At which share of Cs replaced by K does the mean nearest-neighbour distance of CsAu (CsCl type) come to 3.399 Å, within 0.010 Å? We answer this with calculations using MS2 in VASP. Calculations were possible only at 0, 25, 50, 75 and 100 %.

Our first run is at 25 %, and it comes out at 3.630 Å. The value is above the target. With only one run we cannot tell which direction helps, so we try 75 % as well, which gives 3.485 Å. The direction was right, the step too small. At 100 %, further on, the result is 3.400 Å. With this result inside the tolerance, we can stop the search.